TaIrGe (half-Heusler): in-plane stress controlled by biaxial strain in the (110) plane

To locate the biaxial strain in the (110) plane that brings the in-plane stress of TaIrGe (half-Heusler) to 3.220 GPa (tolerance 0.700 GPa), we carried out a series of r2SCAN calculations with the unnamed plane-wave code. Calculations are available only at the following settings: -2, -1, +1 and +2 %.

An initial calculation at +2 % yields 6.543 GPa.

Because more stretching needs more tensile stress, a value that is too high indicates on which side the target lies. The next run was therefore made at -1 % and yielded -3.775 GPa.

Drawing a straight line through the two most recent runs gives an estimate of about +1.0 %. The nearest setting available is +1 %, which yields 3.431 GPa.

With the target of 3.220 GPa reproduced within the tolerance, the search is complete.